### Tuning the pressure of TlBr (CsCl type) by biaxial strain in the plane normal to [111]

We seek the biaxial strain in the plane normal to [111] for which the pressure of TlBr (CsCl type) equals 0.42 GPa within 0.06 GPa. The calculations are done with LDA using the unnamed plane-wave code. The set of possible settings was limited to -2.5, -2.08, -1.67, -1.25, -0.83, -0.42, +0.83, +1.25, +1.67, +2.08 and +2.5 %.

The starting point is +1.25 %. It gives -0.43 GPa. The result so far is too low. It is known that stretching a crystal lowers the pressure in it. The next run therefore uses +0.83 %. It gives -0.29 GPa. The last two runs suggest, on a straight line, a setting of about -1.30 %. The closest available choice is -1.25 %, which gives 0.45 GPa. This is close enough to the target value of 0.42 GPa. The search therefore ends.